Here we search among crystals. There are 9 crystals of space group P-1 to choose from. We want a volume per atom of 9.0 Å³ (within 0.2 Å³). Each calculation uses the unnamed code with rVV10 and covers one candidate. To guide the choice, we use the mean atomic mass. It is known for all candidates, as listed below.

```
candidate      mean atomic mass (u)
PdPtS4O10                      36.9
PdPtTe4O10                     60.7
H11C16N3                        8.2
P2H2C9S2Cl2                    18.1
H9C11O                          7.5
H3C4S2NO                       13.2
H6C12S4N2Cl2O                  14.6
In2SiS3                        59.0
PdPtSe4O10                     48.6
```

Among crystals of space group P-1, a higher mean atomic mass mostly goes with a larger volume per atom. This guides our choice. Candidate one is H6C12S4N2Cl2O, with a result of 12.7 Å³. Above the target, so the next candidate should have a lower mean atomic mass. H11C16N3, at 8.2 u, gives 9.5 Å³. Too high, so the next pick has a lower mean atomic mass. That is H9C11O, at 7.5 u, and it comes out at 9.0 Å³. That is our crystal. In total we made three runs.